The task is to find, among 12 films with (110) faces that contain tellurium, one with a surface energy of 0.257 J/m² to within 0.010 J/m². Candidates are calculated one by one with PET-OMat-S in UPET. Earlier calculations give the mean nearest-neighbour distance of every candidate, as set out in the following table.

```
candidate        crystal structure    film  mean nearest-neighbour distance (Å)
CdTe(110)              zinc blende   9.1 Å                               2.8160
LiInTe2(110)                 I-42d  11.5 Å                               2.7601
Cs2Te3(110)                 Cmc2_1  20.6 Å                               3.2245
FeTe2(110)                    Pnnm  11.9 Å                               2.5358
MgTe2(110)                    Pa-3  12.4 Å                               2.8295
TaTe4(110)                  P4/mcc  13.8 Å                               2.8647
Na2Te(110)            antifluorite  12.9 Å                               3.1162
Ag4TeSe5(110)                 I4/m   6.2 Å                               2.6908
GaAgTe2(110)                 I-42d   8.9 Å                               2.6547
NbTe4(110)                  P4/mcc  14.0 Å                               2.8658
Pb6Te2SeS3(110)               P2/m   7.6 Å                               2.8028
MgZnTe2(110)                Pmc2_1   3.9 Å                               2.6457
```

The choice is guided by earlier results for films with (110) faces that contain tellurium, in which a larger mean nearest-neighbour distance is mostly accompanied by a lower surface energy.

The search begins with FeTe2(110), which gives 0.714 J/m².

With the result above the target, Na2Te(110) follows, having a mean nearest-neighbour distance of 3.1162 Å, which is larger. Its result is 0.259 J/m².

The result falls within the tolerance of the target, so this is the crystal being sought.